A search among films with (110) faces for a chosen ionisation energy

In this section, 11 films with (110) faces were searched for one with an ionisation energy of 6.762 eV to within 0.200 eV. The runs were made one after another with HSE06@PBE in GPAW. The crystal structures had been relaxed beforehand with PBEsol.

The table below lists the band gap of the candidates, taken from earlier calculations.

| candidate | crystal structure | film | band gap (eV) |
|---|---|---|---|
| Si(110) | diamond | 9.6 Å, H-capped | 1.681 |
| ZnCl2(110) | I-42d | 9.7 Å | 5.286 |
| GeO2(110) | C222_1 | 4.4 Å | 5.350 |
| BN(110) | zinc blende | 19.1 Å | 4.014 |
| GaInP2(110) | I-42d | 6.0 Å | 1.173 |
| Mg2Si(110) | antifluorite | 11.2 Å | 0.736 |
| In2SbAs(110) | – | 9 Å, As at the surface | 1.080 |
| NbBO4(110) | I4_1/amd | 8.8 Å | 4.779 |
| CaSO4(110) | F-43m | 9.0 Å | 5.787 |
| SnS2(110) | I-42d | 12.2 Å | 2.582 |
| CdS(110) | zinc blende | 18.5 Å | 2.267 |

The selection was guided by earlier results for films with (110) faces, in which the ionisation energy was mostly higher where the band gap was larger.

Starting with SnS2(110), the calculation gave 7.240 eV.

As the value was above the target, CdS(110) was calculated next, having a smaller band gap, 2.267 eV. It gave 6.630 eV.

The crystal examined last was accordingly the one being looked for.